Here is how I found the pressure at which HfSiC2 (P3m1) has a lattice parameter a of 3.3433 Å, to within 0.0020 Å. All runs were done with AM05 in ABINIT. The settings open to us are 0, 2, 4 and 6 GPa, and no other values can be run.

I started at 0 GPa and got 3.3557 Å. The value so far was too high, and since pressure usually shortens the lattice parameters, the next setting had to lie on the side that corrects this. I chose 4 GPa, which gave 3.3326 Å. On a straight line through the previous two points the target falls at about 2.1 GPa. Taking the nearest setting, 2 GPa, gave 3.3438 Å. Since this lies within the tolerance, the search was complete after three runs.